Selection among crystals that contain iodine by effective electron mass

Problem: from 14 crystals that contain iodine, find a crystal with an effective electron mass of 0.377 mₑ (tolerance 0.020 mₑ). The effective electron mass is computed with r2SCAN in VASP 6.6.1 for one candidate at a time.

For each candidate, the table lists the band gap obtained in earlier calculations.

```
candidate           band gap (eV)
Mg4IBr7 (Cm)                3.667
CsPbI3 (Pnma)               2.880
BiSI (Pnma)                 2.184
NaCuI2 (R-3m)               1.914
CsSnIBr2 (P4/mmm)           0.471
K4Na4I3ClO2 (Amm2)          1.905
RbCdI3 (P6_3mc)             2.343
CsPbI3 (P4/mbm)             1.833
CdBiS2I (C2/m)              1.897
CsPbIBr2 (P4/mmm)           1.794
BiSeI (Pnma)                1.874
Zn6P3I2Br (P31m)            0.920
Cs3Sn2PbI9 (P-3m1)          0.847
Rb2SnI6 (P2_1/c)            0.960
```

Among crystals that contain iodine, earlier results show a common trend: the larger the band gap, the larger the effective electron mass, in most cases. This trend directs the search.

1. First, Zn6P3I2Br is calculated, with an effective electron mass of 0.237 mₑ.
2. The value is too low. Moving to a larger band gap, we calculate CsPbIBr2, whose band gap is 1.794 eV, and obtain 0.188 mₑ.
3. The rule of thumb fails for CsPbIBr2, whose result moved away from the target. The band gap is a guide, not a complete description, and further candidates are needed. Since the value falls short of the target, we turn to a crystal with a larger band gap, RbCdI3 (2.343 eV). Its result is 0.796 mₑ.
4. From a linear estimate, the target corresponds to a band gap of roughly 1.965 eV. We therefore calculate NaCuI2, whose band gap of 1.914 eV is nearest to this, and obtain 0.407 mₑ.
5. A linear estimate places the target near a band gap of 1.881 eV. The next candidate is BiSeI (1.874 eV), the closest of those remaining, with a result of 0.334 mₑ.
6. A candidate with a larger band gap should bring the value up. The next one is K4Na4I3ClO2, whose band gap is 1.905 eV, and it gives 0.367 mₑ.

With a result this close to 0.377 mₑ, this crystal is the one looked for, and the search is complete.